The question addressed is at which biaxial strain in the (11-20) plane the density of InFeO3 (R3c) reaches 6.10 g/cm³, within 0.01 g/cm³. This is answered by SevenNet-l3i5 calculations in SevenNet. Only the settings -1, 0, +1 and +2 % are available for the runs.

A first run was made at +2 %, giving 6.04 g/cm³. It is known that stretching a crystal usually lowers its density. As the current value is too low, 0 % is chosen for the next run, and a value of 6.16 g/cm³ is obtained.

A straight line through the last two runs reaches the target at about +1.0 %. The nearest available setting, +1 %, was run next and gave 6.10 g/cm³. The value is accepted, since it falls within the tolerance of the target. The search ends after three runs.